Using PET-OMat-S+D3(BJ) in UPET, I calculate the elastic constant C33 of 8 crystals of three elements one at a time until one gives 41.2 GPa within 10.0 GPa. For each candidate, the volume per atom is available from earlier calculations:

| candidate | volume per atom (Å³) |
|---|---|
| Zn3CdCl8 (R-3m) | 22.3 |
| MgGeN2 (P3m1) | 12.0 |
| YSc5N6 (P4/mmm) | 11.8 |
| MgSiN2 (P3m1) | 10.8 |
| MgSnN2 (P3m1) | 14.1 |
| Zn2NCl (R3m) | 16.6 |
| ScInSe3 (P3m1) | 26.1 |
| Ca2BiI (P3m1) | 39.0 |

For crystals of three elements, a larger volume per atom has mostly gone with a lower elastic constant C33 in earlier results, and this guided my choice. MgGeN2 comes first, and its elastic constant C33 is 299.2 GPa. To bring the value down, I pick ScInSe3, with a larger volume per atom (26.1 Å³), and get 55.2 GPa. The result is too high. I move to a larger volume per atom and try Ca2BiI (39.0 Å³), which gives 47.5 GPa. With this result, the search is complete. This is the crystal I was after.